## Adjusting the biaxial strain in the (001) plane to set the density of ZrO2 (I4_1/amd)

Using PBE in GPAW, we look for the biaxial strain in the (001) plane that gives ZrO2 (I4_1/amd) a density of 4.66 g/cm³, within 0.01 g/cm³. Only a discrete set of settings can be examined here, namely -1.5, 0, +1.5 and +3 %.

A first calculation at 0 % yields 4.72 g/cm³. It helps here to recall that stretching a crystal usually lowers its density. The value obtained so far is too high, so the next run uses +3 %, on the side this indicates, and yields 4.60 g/cm³.

Drawing a straight line through the last two results, we expect the target at about +1.5 %. The closest setting we can use is +1.5 %. It gives 4.66 g/cm³. The target of 4.66 g/cm³ is thus met within the tolerance, and the search ends.